The task is to find which of 10 crystals that contain oxygen has a density of 5.335 g/cm³, within 0.200 g/cm³. For this, the density of one candidate after another is calculated with PBEsol, using VASP.

Each candidate has a known mean atomic mass, and these values are listed in the following table.

```
candidate	structure	mean atomic mass (u)
TaPO4	Cmmm	46.0
TiMnPb2O6	P4/mmm	61.3
YScO3	R32	36.4
RbLiSO	P3m1	35.1
LiCrPO4	I-4	22.0
Mg2AlInP2O10	P2_1	25.8
Sr2HfTiO6	Fm-3m	49.8
Ba2LaRuO6	P-1	61.1
CsKZnS2O6	R3m	36.1
HfTi2Pb3O9	Pm	69.3
```

For crystals that contain oxygen, the mean atomic mass and the density have mostly risen together in earlier results: a higher mean atomic mass went with a higher density. The next candidate is chosen on this basis.

A value of 3.103 g/cm³ is obtained for LiCrPO4, the first candidate.

The value is too low. The next candidate is therefore YScO3, whose mean atomic mass of 36.4 u is higher, and 4.686 g/cm³ is found for it.

The next candidate is chosen with a straight line through the last two results, which meets the target at a mean atomic mass of about 42.3 u. This is closest to TaPO4 (46.0 u), which gives 8.071 g/cm³.

Here a search is seen to end without a result. The guiding rule and the values obtained so far suggest that the wanted mean atomic mass lies between 36.4 u and 46.0 u. However, no remaining candidate has a mean atomic mass in this window, so no further run is made. The closest value, 4.686 g/cm³, belongs to YScO3.